## Locating a crystal with a given Drude plasma energy among crystals that contain magnesium

The search is among 8 crystals that contain magnesium. The target is a Drude plasma energy of 6.6 eV, within 0.1 eV. Calculations are made singly, with LDA in VASP.

Values of volume per atom from earlier calculations are available for all candidates. They are shown here.

| candidate | structure | volume per atom (Å³) |
|---|---|---|
| Mg2Cd | antifluorite | 23.642 |
| Mg2Sb | antifluorite | 26.079 |
| MgSc | CsCl type | 21.715 |
| YMg | CsCl type | 25.491 |
| Mg2Zn | antifluorite | 20.864 |
| MgRh | CsCl type | 14.215 |
| LaMg | CsCl type | 28.718 |
| MgB2 | P6/mmm | 9.232 |

Earlier results for crystals that contain magnesium show that those with a larger volume per atom mostly have a lower Drude plasma energy. This is used to guide the choice.

The first choice is LaMg, with a result of 4.1 eV. This is too low. So a crystal with a smaller volume per atom is taken next: Mg2Zn, with 20.864 Å³. It gives 7.5 eV. The last two results are joined by a straight line. It meets the target near a volume per atom of 22.943 Å³. So Mg2Cd is taken, at 23.642 Å³, and gives 7.3 eV. This is too high. So a crystal with a larger volume per atom is taken next: Mg2Sb, with 26.079 Å³. It gives 6.5 eV. This crystal meets the requirement. The search is finished after four runs.